### Screening crystals that contain indium by mean nearest-neighbour distance

Which of 14 crystals that contain indium has a mean nearest-neighbour distance of 2.24 Å, within 0.03 Å? The mean nearest-neighbour distance is calculated for one candidate at a time with r2SCAN in the unnamed plane-wave code.

The mean atomic mass of each candidate is already known:

| candidate | structure | mean atomic mass (u) |
|---|---|---|
| GaIn5P6 | P31m | 69 |
| Li2YInO4 | I-4m2 | 35 |
| In4SbAs2P | P3m1 | 95 |
| In4NiAg | I422 | 104 |
| Sc4AlGaIn4N10 | Pm | 44 |
| AlGaIn2N4 | Cm | 48 |
| Sc2GaInN4 | P2_1/m | 41 |
| Ti4InGeC2 | P-6m2 | 50 |
| In2AuCl3 | P-3m1 | 89 |
| TaInSe2S2 | P2_1/c | 86 |
| Al3In3SbAs3P2 | P31m | 69 |
| In2Ni3Au | P6/mmm | 100 |
| In2O3 | R-3c | 56 |
| Zr3InN4 | Pm-3m | 56 |

Among crystals that contain indium, those with a higher mean atomic mass mostly have a larger mean nearest-neighbour distance. Earlier results show this. The search uses it.

The first calculation, for Li2YInO4, gives 2.20 Å.

The result lies below the target. Next is Sc2GaInN4, with a higher mean atomic mass of 41 u. It gives 2.20 Å.

The result is below the target, so a crystal with a higher mean atomic mass comes next. This is Sc4AlGaIn4N10, with 44 u. Its result is 2.22 Å.

This is the crystal sought. The search took three runs.